Out of 10 crystals of three elements, we want the one with a band gap of 8.61 eV, within 0.20 eV. Calculations use HSE06@PBE in GPAW and treat one candidate at a time. The crystal structures had been relaxed with PBEsol before these calculations. Below is the mean atomic mass of each candidate, known before the search starts.

```
candidate	structure	mean atomic mass (u)
SiCO4	C222_1	17.35
MgCdS2	R3m	50.21
MgGeO3	Pnma	28.99
SrCaO2	P4/mmm	39.92
Hf3Si3N8	Imm2	52.27
Ge2SnN4	R3m	45.71
AlIn3As4	Cm	83.89
Sr6GaN5	P6_3/mcm	55.46
YAl7N8	Cmmm	24.36
Zn2SeS	I-42m	60.45
```

What we know from crystals of three elements is that a higher mean atomic mass tends to come with a smaller band gap. The choice of candidates follows from this.

Starting with Hf3Si3N8, we find a band gap of 2.59 eV.

As the value falls short of the target, the next candidate is chosen with a lower mean atomic mass. This is SiCO4 (17.35 u), which yields 8.58 eV.

That makes it the crystal we set out to find.